The question is at which pressure the density of ZrTi2GeO8 (Cm) reaches 4.60 g/cm³. A tolerance of 0.01 g/cm³ is allowed. Calculations with r2SCAN in VASP answer it. The search is limited to the settings 0, 2.5, 5 and 10 GPa.

The search begins at 10 GPa. This gives 4.71 g/cm³.

The value so far is too high. We know that pressure raises the density. The next setting is therefore 5 GPa. It gives 4.60 g/cm³.

That lies within the tolerance. The search took two runs.